Share of Si replaced by Ge as a route to a target volume per atom in NiPtSi2 (P4mm)

Calculations with PET-OMat-S in UPET 0.3.1 are used to find the share of Si replaced by Ge at which NiPtSi2 (P4mm) has a volume per atom of 14.152 Å³. A deviation of up to 0.080 Å³ is accepted. The search is limited to the settings 0, 25, 50, 75 and 100 %, since runs are possible there and nowhere else.

The first setting is 75 %, and it gives 14.566 Å³.

The result is too high, but a single run does not show the direction. The next run, at 100 %, gives 14.993 Å³.

A straight line through the last two runs reaches the target at about 51 %. The nearest available setting is 50 %, which gives 14.116 Å³.

That lies within the tolerance around the target of 14.152 Å³. The search stops here.